# Reaching a chosen lattice parameter a in CsPbF3 (cubic perovskite) by adjusting the share of Pb replaced by Cd

At which share of Pb replaced by Cd does CsPbF3 (cubic perovskite) attain a lattice parameter a of 4.67 Å, within 0.02 Å? r2SCAN calculations in VASP address this. Within this study, simulations are restricted to 0, 33.3, 66.7 and 100 %.

At 100 %, the initial calculation yields 4.49 Å. An initial calculation at the limit of the range gave a value below the target. Only settings in one direction are therefore left, and 66.7 % follows with 4.60 Å. Next comes 33.3 %, the setting closest to the linear estimate of about 46 %. It gives 4.71 Å. Since neither 33.3 % nor 66.7 % gives a result within the tolerance, no setting is found, even though these neighbours bracket the target of 4.67 Å. The closest is 33.3 %, at 4.71 Å. By linear interpolation, the target corresponds to about 45 %.